Calculations with PET-MAD-S 1.6 in UPET were run to find the strain along [100] under uniaxial stress that brought the density of Au2PdPt (P2/m) to 17.694 g/cm³ within 0.006 g/cm³. The available runs covered -1.5, -0.75, 0, +0.75 and +1.5 %, and nothing in between or beyond.

The first run, at +0.75 %, gave 17.707 g/cm³.

It was known that stretching a crystal usually lowers its density. As the current value was too high, the search moved to +1.5 %, which gave 17.675 g/cm³.

The search ended without a match. +0.75 % and +1.5 % were adjacent settings whose results bracketed 17.694 g/cm³, yet both fell outside the tolerance. +0.75 % came closest at 17.707 g/cm³, and a straight line between the two results reached the target at roughly +1.05 %.